This study searches for the pressure that brings the lattice parameter a of NiRuGe2 (P2_1) to 4.6984 Å, to within 0.0040 Å, using PBE calculations in VASP. Runs can be performed at 0, 4, 8 and 12 GPa, and at no settings in between.

The search begins at 12 GPa, with a result of 4.6718 Å. At this point the result is too low. It is known that pressure usually shortens the lattice parameters. This points the search toward 4 GPa, where the value is 4.7266 Å. A straight line through the last two runs reaches the target at about 8.1 GPa. The nearest available setting is 8 GPa, which gives 4.6988 Å. The result lies within the tolerance, and the search is complete after three runs.